For ZnCdSeS (P3m1), which biaxial strain in the (0001) plane brings the mean nearest-neighbour distance to 2.450 Å, within 0.001 Å? Each trial is a PBEsol calculation in VASP 6.6.1. The available settings are -0.75, 0, +0.75 and +1.5 %. There are no runs at any other setting.

The first calculation, at 0 %, yields 2.438 Å. We know that stretching a crystal usually moves its atoms apart. With the current value too low, that points to +1.5 %, and the run there gives 2.450 Å. Inside the tolerance. The search finishes after two runs.